The task is to identify which of 12 films with (110) faces has an ionisation energy of 4.778 eV, within 0.100 eV. The ionisation energy is calculated with r2SCAN in VASP 6.6.1, one candidate at a time.

Earlier calculations provide the band gap for every candidate, as given in the following table.

```
candidate     crystal structure    film  band gap (eV)
CdSnAs2(110)              I-42d   4.3 Å            1.3
SrC2(110)                I4/mmm  11.6 Å            2.1
GeO2(110)                rutile  12.5 Å            2.2
InSb(110)           zinc blende  11.7 Å            0.8
CuBr(110)           zinc blende   8.1 Å            1.7
LiF(110)              rock salt  12.9 Å            7.0
LiGaSe2(110)              I-42d   6.2 Å            2.8
NbBiO4(110)              Cmc2_1   7.6 Å            2.9
LaSO(110)                  Cmce   8.0 Å            2.3
TaAlO4(110)              I4_1md   4.6 Å            4.4
TiO2(110)                rutile   6.5 Å            2.8
Na2PtH6(110)              Fm-3m  10.2 Å            4.1
```

For films with (110) faces, earlier results indicate that the ionisation energy is mostly higher where the band gap is larger. This trend is used to choose the next candidate.

Starting with TaAlO4(110), one obtains an ionisation energy of 8.325 eV.

This is too high, so a crystal with a smaller band gap is taken next. The choice is InSb(110), with a band gap of 0.8 eV, and it gives 4.744 eV.

Accordingly, this is the crystal sought, and the search is concluded.